### Searching crystals that contain carbon for a chosen density

Which of 15 crystals that contain carbon gives a density of 8.118 g/cm³? We accept results within 0.300 g/cm³. Calculations use LDA in SIESTA, one candidate at a time. For all candidates, the mean atomic mass is known in advance:

```
candidate   structure  mean atomic mass (u)
SiPb3C2          P3m1                 112.3
Hf4Al2CN        P-3m1                  99.2
TaVSiC            R3m                  68.0
Al2CO           I-42d                  20.5
TaSnPbC           R3m                 129.7
W3C              Pnma                 140.9
Mo3PC2            R32                  57.1
Nb2Cr2CN         P4mm                  52.6
V4Ge3Sn2C3       P3m1                  57.9
HfTaC2          P-4m2                  95.9
Ti3Al2W3C4      P-3m1                  66.4
ZrTa2C3          C2/m                  81.5
W2SiC            R-3m                 101.9
Hf5CN4           I4/m                  96.0
TaNb2C3           R32                  67.1
```

The choice is guided by earlier results for crystals that contain carbon. They show that a higher mean atomic mass mostly comes with a higher density.

First up is Hf4Al2CN, with a density of 10.684 g/cm³. Since the value is too high, we look for a lower mean atomic mass. ZrTa2C3 has 81.5 u. It gives 11.986 g/cm³. The result for ZrTa2C3 does not follow the trend. The mean atomic mass is not the only thing that counts. Since the value is too high, we look for a lower mean atomic mass. Mo3PC2 has 57.1 u. It gives 8.297 g/cm³. This crystal matches the target within the tolerance. The search is done.